### Dependence of the band gap of Li5AuCl6 (R3) on strain along [0001] under uniaxial stress

To locate the strain along [0001] under uniaxial stress that brings the band gap of Li5AuCl6 (R3) to 2.760 eV (tolerance 0.005 eV), we carried out a series of PBE calculations with GPAW 26.7.0. Calculations are available only at the following settings: -1.2, 0, +1.2 and +2.4 %.

At 0 %, the calculation gives 2.695 eV.

The result is too low. Because one run does not reveal the trend, a further calculation at −1.2 % was carried out, giving 2.631 eV.

From a linear estimate based on the last two runs, the target should be reached near +1.2 %. The run at +1.2 %, the nearest available setting, gives 2.751 eV.

The value approached the target but did not reach it. A run further along, at +2.4 %, gives 2.775 eV.

Between the neighbouring settings +1.2 % and +2.4 %, the computed values enclose the target of 2.760 eV, yet both lie outside the tolerance. The best available result is therefore that of +1.2 %, 2.751 eV. On linear interpolation, the target would be reached at approximately +1.6 %.